To identify which of 11 crystals of space group Pnma has a minimum direct gap of 4.572 eV within 0.100 eV, we calculate the candidates one at a time with PBE in Quantum ESPRESSO.

We collect the formation energy of the candidates, taken from earlier calculations, in the following table.

```
candidate  formation energy (eV/atom)
ZrSO5                           -2.23
La2O3                           -3.32
HfSO5                           -2.24
BaCO3                           -2.25
Bi2Se3                          -0.36
TiSO5                           -2.04
CuSbS2                          -0.25
ScHO2                           -2.61
LaLuO3                          -3.55
PbSnS3                          -0.44
LaInO3                          -2.47
```

Earlier results for crystals of space group Pnma show that those with a higher formation energy mostly have a smaller minimum direct gap, and this trend guides the choice among the candidates. The first candidate, Bi2Se3, gives 0.947 eV. The value falls short of the target, and we choose La2O3, whose formation energy is lower at -3.32 eV/atom. It gives 2.792 eV. Since the result is too low, the next candidate has a lower formation energy. For LaLuO3 (-3.55 eV/atom), we obtain 4.535 eV. With this result, the search finds the crystal that matches the target of 4.572 eV.